This section seeks the thickness of a film with (11-20) faces for which BN (wurtzite) attains a band gap of 2.158 eV, allowing a deviation of 0.090 eV. The band gap is calculated with PBE using Quantum ESPRESSO. Runs were possible at 3.8, 6.4, 8.9 and 11.5 Å only, and the discussion below is confined to these settings.

At 6.4 Å, the initial calculation yields a value of 3.611 eV. Because the value is too high and one run does not show which way to move, a second setting, 11.5 Å, is tried. The result there is 3.999 eV. As the last step proved to be in the wrong direction, the search turns to 3.8 Å, on the other side, where the value is 2.184 eV. The deviation from the target is within the tolerance. The search is accordingly complete after three runs.